At which pressure does the band gap of AlIn2Sb2As (Imm2) reach 0.56 eV, within 0.02 eV? We answer this with calculations using r2SCAN in VASP 6.6.1. Only the following settings can be used in a run: 0, 1.5, 3 and 4.5 GPa.

The first setting tried is 0 GPa, which gives 0.42 eV. The result of the first run, made at the edge of the range of settings, was below the target. This leaves settings on one side only. Of these, 3 GPa is run next, with the result 0.69 eV. A straight line through the last two runs reaches the target at about 1.6 GPa. The nearest available setting is 1.5 GPa, and it gives 0.56 eV. This result is within the tolerance, and the search ends after three runs.

The table below lists all runs described above, in the order in which they were made.

| pressure (GPa) | band gap (eV) |
|---|---|
| 0 | 0.42 |
| 3 | 0.69 |
| 1.5 | 0.56 |